### Screening films with (110) faces by minimum direct gap

Which of 9 films with (110) faces has a minimum direct gap of 1.625 eV, within 0.050 eV? To answer this, we calculated the minimum direct gap of the candidates one at a time, with PBEsol in the unnamed code. The mean nearest-neighbour distance of each candidate is known from earlier calculations and is listed in the table below.

| candidate | crystal structure | film | mean nearest-neighbour distance (Å) |
|---|---|---|---|
| In2SbAs(110) | I-42d | 6.7 Å | 2.6756 |
| In2PN(110) | Pmc2_1 | 13.3 Å | 2.2229 |
| BeSnP2(110) | I-42d | 5.7 Å | 2.2176 |
| ScPdSb(110) | half-Heusler | 4.4 Å | 2.5696 |
| Sr2HfSiO6(110) | Fm-3m | 10.9 Å | 1.9634 |
| Ti3Pb2O8(110) | C2/m | 5.3 Å | 1.9174 |
| AlAs(110) | zinc blende | 18.1 Å | 2.4449 |
| GaN(110) | zinc blende | 9.5 Å | 1.9041 |
| Cu4SeO(110) | P-43m | 13.2 Å | 1.9685 |

Earlier results for films with (110) faces show that those with a larger mean nearest-neighbour distance mostly have a smaller minimum direct gap, and this was used to guide the choice of candidates. We began with ScPdSb(110) and obtained a minimum direct gap of 0.495 eV. Since the value lay below the target, the next candidate was BeSnP2(110), which has a smaller mean nearest-neighbour distance of 2.2176 Å, and its calculation returned 0.580 eV. With the value below the target, we moved to GaN(110), whose mean nearest-neighbour distance of 1.9041 Å is smaller, and found 1.657 eV. This is the crystal that was sought, so the search ended here after three runs.